## Screening crystals that contain indium for a target band gap

The question is which of 11 crystals that contain indium has a band gap of 1.1 eV, within 0.1 eV. We calculate the band gap with PW91 in SIESTA 5.4.2, one candidate at a time. Before these calculations, the structures had already been relaxed with PBEsol.

The candidates and their known mean atomic mass are listed in the table.

| candidate | structure | mean atomic mass (u) |
|---|---|---|
| Al4GaInSb2As4 | Cm | 70 |
| AlGaInP3 | Imm2 | 51 |
| Cs2InAgI6 | P4/mmm | 125 |
| Y3InN4 | C2/m | 55 |
| GaIn2 | Fmmm | 100 |
| Ga2InN3 | P3m1 | 49 |
| InAgGe2O6 | R-3 | 46 |
| In5Ni6Pd | Imm2 | 86 |
| InAu2 | P6_3/mmc | 170 |
| Sc2GaInO6 | R3 | 37 |
| GaInSb2N4 | I-4 | 61 |

We let earlier results guide the search. For crystals that contain indium, those with a higher mean atomic mass have mostly shown a smaller band gap. The search begins with GaInSb2N4, with a band gap of 0.0 eV. Too low. We therefore moved to a lower mean atomic mass and took Sc2GaInO6, with 37 u. It yields 3.8 eV. A straight line through the last two results puts the target at a mean atomic mass of about 54 u. Of the remaining candidates, Y3InN4 (55 u) comes nearest, and it gives 1.0 eV. This crystal is the one we were looking for, so the search stops here.